Among 12 crystals of space group Pm, we look for one whose effective hole mass lies within 0.060 mₑ of 0.493 mₑ. The calculations use VASP at the mBJ level, one candidate at a time. Structural relaxation was carried out separately, using r2SCAN, before the properties were calculated. Values of minimum direct gap from earlier calculations are available for all candidates:

| candidate | minimum direct gap (eV) |
|---|---|
| In3BN4 | 1.082 |
| AlIn3N4 | 1.380 |
| In2AsP | 0.996 |
| Sc4AlIn3N8 | 2.212 |
| ZrSnPb2O6 | 3.584 |
| ScAl3B4N8 | 3.550 |
| ScAl3In4N8 | 1.975 |
| Al4Ga2As3P3 | 2.122 |
| ScIn3N4 | 1.729 |
| Al3Ga3In2N8 | 2.037 |
| ScAl3N4 | 4.873 |
| Zn5HgSe6 | 1.896 |

Earlier results for crystals of space group Pm show that those with a larger minimum direct gap mostly have a larger effective hole mass, and this guides the choice of the next candidate.

The first candidate is In2AsP, with a calculated effective hole mass of 0.189 mₑ. The last result is short of the target, so the search moves to ScIn3N4, which has a larger minimum direct gap (1.729 eV). It returns 0.559 mₑ. The last two results, joined by a straight line, indicate a minimum direct gap of around 1.598 eV. The closest candidate still available is AlIn3N4 (1.380 eV). Its result is 0.487 mₑ. That matches the target within the tolerance, and the search stops.